Screening crystals that contain tungsten by effective hole mass

Of 12 crystals that contain tungsten, one is sought whose effective hole mass is 0.84 mₑ, within 0.02 mₑ. Runs use PBE+D3(BJ) in GPAW 26.7.0, one candidate after another. From earlier calculations, the candidates have the following values of band gap.

| candidate | structure | band gap (eV) |
|---|---|---|
| WMoSe4 | Pmma | 0.752 |
| WMo2Se4S2 | Cm | 0.809 |
| WMoTeSe3 | C2/m | 0.600 |
| WMoS4 | C2/m | 0.801 |
| WTeSe | P-3m1 | 0.537 |
| WMoTe2S2 | Cm | 0.452 |
| W3MoTe2Se4S2 | Pm | 0.625 |
| WMoTe2SeS | Pmn2_1 | 0.588 |
| WMoSe3S | Pmn2_1 | 0.769 |
| WMo3Se8 | Pmm2 | 0.741 |
| WMo2Se2S4 | Cm | 0.780 |
| WMo4S10 | Cm | 0.778 |

For crystals that contain tungsten, earlier results link a larger band gap with a smaller effective hole mass in most cases. That trend steers the choice of candidate. For W3MoTe2Se4S2, the first candidate, the effective hole mass is 0.92 mₑ. Since the value is too high, WMo3Se8 is chosen for its larger band gap of 0.741 eV. Its result is 0.90 mₑ. That is too high, so next comes a crystal with a larger band gap: WMoS4, at 0.801 eV. It gives 0.69 mₑ. On a linear estimate the target needs a band gap of about 0.758 eV. Among the remaining candidates, WMoSe4 is closest at 0.752 eV. Its result is 0.90 mₑ. A straight line through the last two results puts the target at a band gap of about 0.766 eV. Of those left, WMoSe3S comes nearest (0.769 eV) and gives 0.83 mₑ. This is the crystal that was looked for, so the search ends here.